Among 14 crystals that contain lead, I want one whose formation energy is −0.8700 eV/atom, within 0.0900 eV/atom. I run r2SCAN in VASP 6.6.1, one candidate after another.

Each candidate's volume per atom, taken from earlier calculations, is shown below.

```
candidate    structure  volume per atom (Å³)
Si10GePb            Cm                  21.6
Pb2SeS3           Fmm2                  24.7
La2GePbO6       P4/mmm                  14.4
YPbPS           P4/mmm                  24.5
Ba2TiPbO6         Amm2                  14.6
Fe2Sn3Pb          Fmm2                  20.3
MgPb4Se2S3          Cm                  26.1
SiPbO4             I-4                  17.9
Pb4Te3S           C2/m                  32.6
CuPbTe2         P4/mmm                  28.1
Hg2Pb6Se5S3         Pm                  28.5
Pb2SeS          P4/nmm                  28.1
ZrRuPb2O6        Fm-3m                  13.3
Pb8Se5S3          Pmm2                  28.4
```

My choice follows earlier results for crystals that contain lead, in which the formation energy is mostly higher where the volume per atom is larger. Starting with Pb2SeS: −0.6692 eV/atom. The result is above the target, so the next pick has a smaller volume per atom. That is MgPb4Se2S3, with 26.1 Å³, and it gives −0.8257 eV/atom. That matches −0.8700 eV/atom, so the search ends here.